Task: find the thickness of a film with (11-20) faces at which the work function of TiS (WC type) reaches 3.53 eV, within 0.01 eV. We answer this with PBE calculations in GPAW. Structure relaxation was a separate step. It used another method, LDA. Only the settings 6.4, 8, 9.6 and 11.2 Å can be used for the runs.

We start at 8 Å. The result is 3.57 eV. This is too high. One run does not show which way to go. So we make a second run at 11.2 Å. It gives 3.51 eV. The target lies between the results at 8 Å and 11.2 Å. So we try 9.6 Å, which lies between them. The result is 3.53 eV. We are close enough to 3.53 eV now, so we stop. In total we made three runs.